How the pressure sets the effective electron mass of PH2SeC8F3 (P-1)

The question here is at which pressure the effective electron mass of PH2SeC8F3 (P-1) comes to 2.616 mₑ, to within 0.080 mₑ. Calculations with rVV10 in VASP are used to find it. Keep in mind that runs are possible at 0, 1.5, 3 and 6 GPa and at no other settings.

At 0 GPa, the first calculation yields 3.700 mₑ. Too high at the first, end-of-range setting. That leaves settings on one side only. The next, 1.5 GPa, gives 3.156 mₑ.

By a linear estimate through the last two runs, the target lies near 3.0 GPa. The run at 3 GPa, the nearest available setting, gives 2.868 mₑ. That step helped, though not enough, so we continue to 6 GPa. The result there is 2.467 mₑ. At this point the search stops. The results for 3 GPa and 6 GPa, two adjacent settings, enclose the target of 2.616 mₑ, but neither is within the tolerance, and no setting lies between them. Of the two, 6 GPa comes closest with 2.467 mₑ. Interpolating linearly, one would expect the target near 4.9 GPa.

The table below lists all the runs described above, in the order in which they were carried out.

```
pressure (GPa)	electron mass (mₑ)
0	3.700
1.5	3.156
3	2.868
6	2.467
```